## Finding the share of Sn replaced by Ru that gives BaSnO3 (cubic perovskite) a chosen mean nearest-neighbour distance

The aim here is a mean nearest-neighbour distance of 2.217 Å for BaSnO3 (cubic perovskite), to within 0.003 Å, by adjusting the share of Sn replaced by Ru. Each trial is a calculation with SevenNet-0 in SevenNet 0.13.0. Only the following settings can be computed: 0, 33.3, 66.7 and 100 %.

A first calculation at 100 % yields 2.202 Å. The first run already used a setting at one end of the available range, and its result came out too low. That leaves only settings on one side to try, so the next run uses 66.7 %. It gives 2.217 Å. That result lies within the tolerance, and the search ends here, after two runs.